Searching films that contain indium for a target ionisation energy

This section identifies which of 13 films that contain indium has an ionisation energy of 7.42 eV, within 0.09 eV. We calculated candidates one by one with HSE06@PBE in GPAW 26.7.0. We took the structures from earlier relaxations with LDA.

Earlier calculations give the band gap of every candidate. These values are listed below.

```
candidate         crystal structure                     film  band gap (eV)
AlIn2As2P(010)                   Cm                    6.2 Å            1.1
GaInN2(11-20)                  P3m1                    8.3 Å            1.8
AlInS3(10-10)              P6_3/mmc                   13.5 Å            1.8
Al2In2As3P(010)                  Cm                   10.2 Å            1.5
AlGaInN3(001)                  P2_1                    4.9 Å            2.5
Al2GaInO6(10-10)              P-3m1                    5.4 Å            3.4
InAlSb2(11-20)                  R3m                   11.1 Å            1.0
Ga3InO6(100)                      –  12 Å, In at the surface            3.9
In2S3(0001)                    R-3c                   11.6 Å            1.7
GaIn2AsP2(010)                 Imm2                    6.1 Å            0.9
GaIn2P3(100)                   Imm2                    6.0 Å            1.1
AgInTe2(110)                  I-42d                    4.5 Å            2.3
In2O3(0001)                    R-3c                    4.8 Å            2.7
```

Earlier results for films that contain indium show that those with a larger band gap mostly have a higher ionisation energy. We used this to guide the choice.

AgInTe2(110) was calculated first. It gives 5.80 eV. The value is too low. The next candidate, Ga3InO6(100), has a larger band gap of 3.9 eV and gives 7.77 eV. A straight line through the last two results points to a band gap near 3.6 eV. The nearest candidate left is Al2GaInO6(10-10) (3.4 eV), and it gives 7.49 eV. The result lies within the tolerance. This crystal is the one sought for a target of 7.42 eV, found after three runs.